This search asks which strain along [001] under uniaxial stress gives AlGaIn2N4 (Pm) a density of 6.064 g/cm³, with a tolerance of 0.006 g/cm³. The answer comes from a series of calculations with PET-MAD-S 1.6 in UPET. Only -2, -1, 0, +1 and +2 % are available as settings for the runs, and any answer must be chosen from among them.

At 0 %, the starting point of the search, the result is 6.035 g/cm³.
With a value that is too low, we can use what physics tells us to pick the next setting. In this case stretching a crystal usually lowers its density, which points toward −1 %, and that setting gives 6.063 g/cm³.
The result lies within the tolerance, which means the search is finished. Reaching 6.064 g/cm³ took two runs.